Selecting among chlorine-doped crystals that contain carbon by their substitution energies

Which of 9 chlorine-doped crystals that contain carbon reaches a substitution energy of 4.10 eV within 0.20 eV? I address this with PBEsol calculations in VASP, one candidate after another. The table gives the change in volume per atom of every candidate, as obtained in earlier calculations.

```
candidate	crystal structure	defect	change in volume (%)
Zr4CN3	P2/m	Cl-doped, cell of 32 atoms	2.9
SiC	P6_3mc	Cl-doped, cell of 32 atoms	4.0
ZrHfC2	R-3m	Cl-doped, cell of 28 atoms	2.8
Ta4NbC5	R-3m	Cl-doped, cell of 40 atoms	2.5
Pb2CBr2O3	P4/mbm	Cl-doped, cell of 32 atoms	-0.9
WC	WC type	Cl-doped, cell of 36 atoms	2.0
ZrTiCN	P4mm	Cl-doped, cell of 32 atoms	2.6
YB2C2	P4/mbm	Cl-doped, cell of 40 atoms	4.2
In2TeC	R3m	Cl-doped, cell of 28 atoms	-1.1
```

In earlier results for chlorine-doped crystals that contain carbon, candidates with a larger change in volume per atom mostly showed a higher substitution energy. I choose the next candidate accordingly.

I begin with Cl-doped WC and find a substitution energy of 3.33 eV. The value lies below the target, so I select Cl-doped ZrTiCN, with a larger change in volume per atom of 2.6 %. I find 0.55 eV. Cl-doped ZrTiCN does not follow the rule of thumb, indicating that factors other than the change in volume per atom also count. Since the value is too low, the next candidate should have a larger change in volume per atom. I take Cl-doped YB2C2 (4.2 %), which yields 5.46 eV. Drawing a straight line through the two most recent results, I place the target at a change in volume per atom of about 3.8 %. Among those left, Cl-doped SiC (4.0 %) lies nearest and gives 4.17 eV. This crystal matches the target of 4.10 eV within the tolerance, so it is the one I was looking for. The search took four runs.